Target: a magnetocrystalline anisotropy per volume of 3.090 MJ/m³, within 0.020 MJ/m³, for CoAg (R-3m). Setting varied: biaxial strain in the (0001) plane. Method: r2SCAN in the unnamed code. The accessible settings are limited to -0.8, 0, +0.8 and +1.6 %.

Starting at 0 %, the value is 3.228 MJ/m³.

The value lies above the target. With one point the direction is unknown, so a second run follows at -0.8 %, giving 3.091 MJ/m³. This matches the target within the tolerance. The search ends here, after two runs.